## Searching crystals of space group Pm for a chosen volume per atom

Which of 10 crystals of space group Pm has a volume per atom of 12.1 Å³, within 0.6 Å³? The volume per atom is calculated for one candidate at a time with r2SCAN in VASP.

Below, the candidates are listed together with their mean atomic mass, which is known beforehand.

```
candidate	mean atomic mass (u)
Fe3CoB4	33.7
TaW5N6	98.7
AlIn2AsN4	48.4
AlIn7AsP7	70.2
Nb7NiSi8	58.4
Sc4GaIn3N8	44.1
Zn3PbTe2Se2	102.1
HfTa3Si2Ge2	115.3
CoNi7Si4Ge4	54.5
In2Ag2Au3Sn3	139.2
```

Earlier results for crystals of space group Pm show that those with a higher mean atomic mass mostly have a larger volume per atom. This rule guides the choice of the next candidate.

We start with AlIn2AsN4, which gives 14.1 Å³. To lower the result, we choose a lower mean atomic mass. The candidate Fe3CoB4 (33.7 u) gives 8.0 Å³. Linear estimate from the last two results: mean atomic mass about 43.6 u. The nearest remaining candidate, Sc4GaIn3N8 at 44.1 u, gives 11.7 Å³. No further crystals need to be checked, because this result is within the tolerance. This crystal is the one that was looked for.